We want to find the biaxial strain in the (0001) plane at which InHg (R-3m) has a maximum zone-centre phonon frequency without LO shift of 132.07 cm⁻¹, give or take 0.50 cm⁻¹. To find it, we run PBEsol calculations in the unnamed code. The available settings are limited to -2.4, -1.2, 0, +1.2 and +2.4 %.

We start at +1.2 % and get 126.82 cm⁻¹.

Since the value is too low and one run shows no direction, we add a run at -1.2 %. It comes out at 132.37 cm⁻¹. This is close enough to the target, and no further runs are needed.